# Screening crystals of space group R3m that contain sulfur by density

Which of 13 crystals of space group R3m that contain sulfur has a density of 6.86 g/cm³, within 0.10 g/cm³? The density is calculated with PW91 in SIESTA 5.4.2, one candidate at a time. The mean atomic mass of each candidate is already known and listed below.

| candidate | mean atomic mass (u) |
|---|---|
| Hg5SeS4 | 121.02 |
| Cd2SeS | 83.96 |
| MgZn4S5 | 44.61 |
| Mg5Zn3S8 | 35.88 |
| MgHg4SeS4 | 103.39 |
| MgCd4SeS4 | 68.12 |
| Cd4HgS5 | 81.05 |
| MgZn4SeS4 | 49.30 |
| Zn4HgS5 | 62.24 |
| Be4CdS5 | 30.88 |
| CrCuS2 | 44.92 |
| CdHg4S5 | 107.51 |
| Mg5SeS4 | 32.87 |

Among crystals of space group R3m that contain sulfur, a higher mean atomic mass has mostly gone with a higher density in earlier results, and the search uses this as a guide. The search begins with Hg5SeS4, which gives 7.50 g/cm³. The result exceeds the target. Moving to a lower mean atomic mass, we take MgHg4SeS4 (103.39 u), which gives 6.38 g/cm³. Joining the last two results by a straight line gives a mean atomic mass of roughly 110.95 u. Among those left, CdHg4S5 is nearest at 107.51 u. It yields 6.85 g/cm³. This is the crystal the search was looking for.